**Matching a required density within a set of crystals of space group I4/mmm**

This entry documents a search among 10 crystals of space group I4/mmm for a density of 6.0 g/cm³ (tolerance 0.3 g/cm³), evaluating candidates individually with PBE in the unnamed code.

The mean atomic mass of each candidate is already known and is listed below.

| candidate | mean atomic mass (u) |
|---|---|
| Se | 79 |
| AgPd2 | 107 |
| ZrNbGe2 | 82 |
| Ni | 59 |
| TaH4 | 37 |
| BiBr2 | 123 |
| Rb3Mg | 70 |
| TiTa3 | 148 |
| Al2O | 23 |
| MnO | 35 |

For crystals of space group I4/mmm, earlier results indicate that mean atomic mass and density mostly rise together. Candidates with a higher mean atomic mass are therefore expected to have a higher density.

Calculated first, ZrNbGe2 has a density of 7.7 g/cm³. To bring the result down, a crystal with a lower mean atomic mass is chosen, namely Ni at 59 u, and it yields 8.9 g/cm³. The result for Ni moved away from the target, contrary to the rule of thumb. The mean atomic mass therefore does not determine the outcome alone. As the result exceeds the target, the next candidate should have a lower mean atomic mass. Al2O, with 23 u, yields 2.5 g/cm³. A linear estimate from the last two results places the target near a mean atomic mass of 43 u. The closest remaining candidate is TaH4, at 37 u, which yields 5.9 g/cm³. The result is close enough to 6.0 g/cm³, so this is the crystal that was looked for. The search took four runs.